## Finding the biaxial strain in its plane that gives NbWMo2Se3S5 (single layer) a target mean nearest-neighbour distance

Using PET-OMAD-S in UPET, we looked for the biaxial strain in its plane at which the mean nearest-neighbour distance of NbWMo2Se3S5 (single layer) equals 2.4238 Å to within 0.0010 Å. Because runs can only be done at -2, -1, 0, +1 and +2 %, the question has to be settled at one of these settings.

A first run at +1 % comes out at 2.4360 Å. Our current value is too high. Physics points the way here: stretching a crystal usually moves its atoms apart. Following that, we moved to -1 % and obtained 2.4236 Å. This meets the tolerance, and the search is finished.